The target is a band gap of 7.307 eV for CO2 (Cmce), within 0.010 eV. We calculate with SOGGA11 in VASP to locate the pressure that gives it. A relaxation with r2SCAN+rVV10 precedes these calculations and fixes the structures. Runs are available at 0, 0.5, 1 and 2 GPa and at no other setting.

We start at 0 GPa and obtain 7.437 eV.

With the first run at an end setting already too high, the search continues in the one direction left open. It tries 1 GPa and obtains 7.302 eV.

With this the search reaches 7.307 eV within the tolerance and stops.